Out of 12 crystals of four elements, we want one whose band gap comes to 1.578 eV, with a tolerance of 0.100 eV. The band gap is computed with PBE in GPAW, one candidate after another. The geometries come from an earlier relaxation with r2SCAN.

Each candidate comes with a known mean atomic mass, listed below.

```
candidate    structure  mean atomic mass (u)
TaPb2BiO6         C2/m                 90.03
CaZnC2O6           R-3                 22.55
MgCd2HgS4         P3m1                 72.24
RbCuAgBr4        I-4m2                 82.36
Mg3CdTe2S2        Cmm2                 63.08
Cd6Te4SeS           P3                107.99
HfSi3Ge2C2          Pm                 54.00
Sc2Al3InN6        Amm2                 30.81
NaAs3H2O9          P-1                 26.25
ScAl2GaN4       P4/mmm                 28.08
Ti3MoSi2Ge2       Pmm2                 55.12
Sr3HfSn2O9      P4/mmm                 54.85
```

The choice is guided by what earlier results show for crystals of four elements: where the mean atomic mass is higher, the band gap is mostly smaller.

The first candidate is RbCuAgBr4, and its band gap comes out as 0.000 eV. To bring the result up, we choose HfSi3Ge2C2, whose mean atomic mass of 54.00 u is lower. Its result is 0.000 eV. Since the result is too low, the next candidate should have a lower mean atomic mass. We take CaZnC2O6 (22.55 u) and get 4.101 eV. Since the result is too high, the next candidate should have a higher mean atomic mass. We take Sc2Al3InN6 (30.81 u) and get 1.587 eV. This crystal meets the target of 1.578 eV within the tolerance, so we stop after four runs.